Our question is at what thickness of a film with (110) faces the minimum direct gap of Na2BrCl (P4/mmm) reaches 4.674 eV, allowing a tolerance of 0.002 eV. To answer it, we run calculations with PBE+D3 in CP2K 2026.2. For these calculations we started from crystal structures that had been relaxed with PBEsol. Only 5.8, 8.7, 11.5 and 14.4 Å are available as settings for the runs, and any answer must be chosen from among them.

The first run is made at 14.4 Å and gives a value of 4.654 eV. Since the first run sat at the edge of the available settings and its value was too low, all remaining candidates lie on one side. Of these, 11.5 Å comes next, and it gives 4.674 eV. The result lies within the tolerance, which means the search is finished. Reaching 4.674 eV took two runs.